Reaching a set strain normal to the plane in Ru7B3 (P6_3mc) by changing the biaxial strain in the (10-10) plane

For Ru7B3 (P6_3mc), which biaxial strain in the (10-10) plane brings the strain normal to the plane to -1.715 %, within 0.200 %? We calculate it with PET-MAD-S 1.6, using UPET. Any run has to use one of -2, -1, +1 and +2 %. Settings in between are not available.

At +1 % the result is -0.894 %. The current value is too high, and a crystal that is stretched in a plane usually gets thinner across it. So the next run uses +2 %. The result is -1.747 %. That lands within the tolerance around the target -1.715 %, and we stop. For exactly -1.715 %, interpolation gives a setting of about +1.96 %.